# Target band gap of AlGa3SbAs3 (Cm) and the corresponding shear strain between [010] and [100]

We require the shear strain between [010] and [100] that brings the band gap of AlGa3SbAs3 (Cm) to 0.37 eV (tolerance 0.01 eV). Runs were made with SIESTA 5.4.2 at the PBEsol+D3 level. All structures were first relaxed at the PBEsol level. Runs are limited to 0, +1.8, +3.6 and +5.4 %, and no intermediate settings are available.

The first run, at 0 %, gives 0.45 eV. Because the first setting was at the edge of the range and its value was too high, the remaining settings all lie in one direction. +3.6 % follows and returns 0.41 eV.

That was in the right direction but short of the target. Going further, to +5.4 %, gives 0.37 eV. The value falls within tolerance, which concludes the search after three runs.